### Locating a desired density among crystals of space group P-6m2 that contain nitrogen

This search covered 10 crystals of space group P-6m2 that contain nitrogen and sought a density of 7.2 g/cm³, within 0.2 g/cm³. Each candidate was calculated individually with PBE using CP2K.

The previously known mean atomic mass of the candidates is tabulated below.

| candidate | mean atomic mass (u) |
|---|---|
| HfV5N6 | 43.10 |
| HfNb5N6 | 60.59 |
| CaTiN2 | 28.99 |
| HfTa5N6 | 97.27 |
| Zr2HfNbN4 | 63.73 |
| NbVN2 | 42.97 |
| Hf2WMoN4 | 86.60 |
| TiMoN2 | 42.96 |
| NbMoN2 | 54.22 |
| TiW2N3 | 76.26 |

Among crystals of space group P-6m2 that contain nitrogen, a higher mean atomic mass had mostly gone with a higher density in earlier results, and this was used to select the next candidate.

The first candidate was HfNb5N6, with a calculated density of 9.2 g/cm³.

This result was too high, so a crystal with a lower mean atomic mass was taken next: HfV5N6, with 43.10 u, gave 7.8 g/cm³.

A linear estimate from the last two results indicated a mean atomic mass of about 35.60 u. The nearest remaining candidate, CaTiN2 (28.99 u), yielded 3.4 g/cm³.

The last two results, joined by a straight line, pointed to a mean atomic mass of about 41.18 u. Among those left, TiMoN2 was closest at 42.96 u, and it gave 7.2 g/cm³.

The result met the target of 7.2 g/cm³ within the tolerance, and this crystal was taken as the one sought.